We ask at which share of Ni replaced by Ti the density of Al3NiPt (P3m1) reaches 6.70 g/cm³, within 0.06 g/cm³, and answer this with calculations using PBEsol in VASP. We restrict the runs to 0, 33.3, 66.7 and 100 %, and no intermediate settings are computed.

The search starts at 33.3 %, where the result is 7.04 g/cm³. The value lies above the target. One run alone does not reveal the direction, so we try 0 % next and obtain 7.54 g/cm³. From the last two runs, a linear estimate gives about 56 %. The nearest setting we can use is 66.7 %, which yields 6.66 g/cm³. This meets the target of 6.70 g/cm³ within the tolerance, so no further runs are needed.